To find the pressure that gives SnS2 (Fd-3m) a density of 4.476 g/cm³ within 0.010 g/cm³, I ran a series of PBEsol calculations with Quantum ESPRESSO. Only a fixed set of settings could be run, namely 0, 1, 2 and 3 GPa.

A first run at 0 GPa resulted in 4.379 g/cm³. The last result was too low, and because pressure raises the density, the following run used 1 GPa. It returned 4.481 g/cm³.

The result meets the target of 4.476 g/cm³ within the tolerance, which ended the search after two runs. Between the runs, the value of 4.476 g/cm³ would be met exactly at roughly 0.95 GPa.